Searching crystals that contain phosphorus for a crystal with a wanted bulk modulus

Which of 14 crystals that contain phosphorus has a bulk modulus of 49.7 GPa, within 4.0 GPa? We calculate the bulk modulus one candidate at a time with PET-OMAD-S in UPET.

Earlier calculations give the volume per atom of each candidate, listed below.

```
candidate           volume per atom (Å³)
InB3P4 (P-4m2)                      14.3
Al2SbP (P-4m2)                      24.4
InB7As3P5 (Cm)                      13.7
Al6AsP5 (Pm)                        20.8
Cd6As3P (R-3m)                      24.9
In4SbAs2P (Pmm2)                    28.9
Al3SbAsP (P3m1)                     23.9
La4P3S (Pm-3m)                      26.4
Al5Sb4P (R3m)                       27.2
Al5SbAs2P2 (R3m)                    23.0
Al5Ga3As4P4 (Cm)                    22.0
Ti3Mo3P4C2 (P-3m1)                  13.0
YScP2O8 (I-4m2)                     11.2
In4Sb2AsP (P-42m)                   30.5
```

Among crystals that contain phosphorus, a larger volume per atom has mostly gone with a lower bulk modulus in earlier results. We use this to pick candidates.

La4P3S comes first, and its bulk modulus is 79.6 GPa. The result is above the target. Next is In4Sb2AsP, with a larger volume per atom of 30.5 Å³, giving 48.4 GPa. This is the crystal we were after, which completes the search.